Using VASP 6.6.1 with r2SCAN, we calculate the minimum direct gap of 11 crystals of space group P2_1/c one at a time, until one reaches 1.81 eV within 0.10 eV. Prior to these calculations, each structure was relaxed using PBEsol. For guidance, the known mean atomic mass of every candidate is listed here.

| candidate | mean atomic mass (u) |
|---|---|
| SiPb2Se4 | 108 |
| LiYO2 | 32 |
| ZrO2 | 41 |
| Na3ScF6 | 23 |
| CaLa2TiO6 | 46 |
| TiO2 | 27 |
| MgVBiO5 | 46 |
| ZrHfO4 | 56 |
| HfO2 | 70 |
| TaNO | 70 |
| HfSnO4 | 60 |

The choice is guided by earlier results for crystals of space group P2_1/c: where the mean atomic mass is higher, the minimum direct gap is mostly smaller.

We start with Na3ScF6, which gives 7.91 eV.

Above target, so we choose a higher mean atomic mass. HfO2 (70 u) gives 4.62 eV.

With the result too high, we turn to SiPb2Se4, which has a higher mean atomic mass (108 u). Result: 1.84 eV.

That matches the target of 1.81 eV, and the search among crystals stops here.